# Determination of the biaxial strain in the (001) plane that gives BP (zinc blende) a prescribed minimum direct gap

The question considered here is at which biaxial strain in the (001) plane the minimum direct gap of BP (zinc blende) reaches 3.153 eV, to within 0.020 eV. It is answered by calculations with PBE in Elk. The available settings are restricted to 0, +0.75, +1.5 and +2.25 %, and no intermediate values can be computed.

The first run, at 0 %, gives 3.397 eV. A value that is too high at the extreme setting used first confines the search to one side. Accordingly, the next run is made at +0.75 % and gives 3.271 eV. A linear estimate from the last two results places the target near +1.45 %. The run is therefore made at +1.5 %, the closest setting available, and yields 3.150 eV. The deviation from the target is within the tolerance, and the search ends here.